**Finding the strain along [0001] under uniaxial stress that gives NaCNO (R3m) the volume per atom we want**

This example shows how to search for the strain along [0001] under uniaxial stress that brings the volume per atom of NaCNO (R3m) to 15.013 Å³, within 0.005 Å³. Each run is a PBE calculation in the unnamed plane-wave code. Each calculation has to use one of the settings listed here: 0, +0.8, +1.6 and +2.4 %.

Starting at 0 %, we obtain 14.949 Å³. At the moment the value is too low. It helps to recall that stretching a crystal usually gives it more volume. Following this, we choose +1.6 %, and the result is 15.015 Å³. This is within the tolerance, so the search ends here.